Using VASP 6.6.1 with PBEsol, we change the biaxial strain in its plane for VMn2SbTe5 (single layer) until its density of states near the Fermi level lies within 0.01 states/eV per atom of 0.54 states/eV per atom. Only 0, +1, +2 and +3 % are available as settings for the runs.

A first calculation at 0 % yields 0.64 states/eV per atom. Since the first run, at an extreme setting, came out too high, the search can only move in one direction. +2 % is next and yields 0.57 states/eV per atom. From a straight line through the last two points, the target lies at about +2.9 %. At +3 %, the nearest available setting, the run gives 0.54 states/eV per atom. That meets the target 0.54 states/eV per atom within the tolerance. Search complete after three runs.